Among 10 crystals of space group Fmmm, the one with a maximum zone-centre phonon frequency without LO shift of 468.3 cm⁻¹, within 10.0 cm⁻¹, is sought. The maximum zone-centre phonon frequency without LO shift is calculated with PET-MAD-S 1.6 in UPET for one candidate at a time.

For each candidate, the mean nearest-neighbour distance obtained in earlier calculations is shown below.

```
candidate  mean nearest-neighbour distance (Å)
NbMo2                                    2.712
ZnCuSn                                   2.648
CaSbI                                    3.055
Ta2F                                     2.068
Nb3W2                                    2.758
AgMo4                                    2.693
SiSn                                     2.519
W2MoSi6                                  2.585
W3Mo2Si10                                2.583
W2Mo                                     2.739
```

Among crystals of space group Fmmm, earlier results show that the maximum zone-centre phonon frequency without LO shift is mostly lower where the mean nearest-neighbour distance is larger. The candidates are chosen with this in mind.

1. The calculation of W2MoSi6 is carried out first and gives 442.3 cm⁻¹.
2. A smaller mean nearest-neighbour distance is sought in the next candidate because the last result lies below the target. This leads to SiSn, with 2.519 Å, which gives 438.2 cm⁻¹.
3. The calculation of SiSn does not follow the rule of thumb, as the result moved away from the target. Other factors besides the mean nearest-neighbour distance are thus involved, and the search continues. A smaller mean nearest-neighbour distance is sought in the next candidate because the last result lies below the target. This leads to Ta2F, with 2.068 Å, which gives 471.8 cm⁻¹.

This is within the tolerance around the target of 468.3 cm⁻¹, so this crystal is the one sought. The search is ended after three runs.